Which of 8 crystals of space group F222 that contain silicon has a lattice parameter b of 8.303 Å, within 0.009 Å? We calculate the lattice parameter b one candidate at a time with HSE06 in the unnamed plane-wave code.

The table gives the known mean atomic mass of every candidate.

```
candidate   mean atomic mass (u)
ZrTiSi2Ge2                 56.75
TiVSi2Ge2                  50.04
TiNbSi4                    42.19
TiWSi4                     57.34
TiTaSi4                    56.86
TiNbSi2Ge2                 57.03
TiWSi2Ge2                  72.19
TiMoSi4                    42.69
```

Earlier results show that crystals of space group F222 that contain silicon with a higher mean atomic mass mostly have a larger lattice parameter b. The selection follows this trend.

The calculation begins with ZrTiSi2Ge2 and yields 8.620 Å. Too high. A lower mean atomic mass is needed, so TiNbSi4 (mean atomic mass 42.19 u) is calculated, giving 8.295 Å. The search ends with TiNbSi4, whose value of 8.295 Å meets the target.